# Search over biaxial strain in the (010) plane for a target mean nearest-neighbour distance in NbWCN (Pmm2)

Calculations with PET-OMat-S in UPET 0.3.1 serve to locate the biaxial strain in the (010) plane at which NbWCN (Pmm2) reaches a mean nearest-neighbour distance of 2.1448 Å, within 0.0030 Å. Runs are possible at -4.5, -3, -1.5 and 0 % only, so the answer has to be one of these settings.

A first run is made at 0 % and gives 2.2035 Å. The value so far is too high. Since stretching a crystal usually moves its atoms apart, the next setting is -3 %, which gives 2.1643 Å. A straight line through the last two runs reaches the target at about -4.5 %. The nearest available setting is -4.5 %, which gives 2.1453 Å. This is within the tolerance, and the search ends after three runs.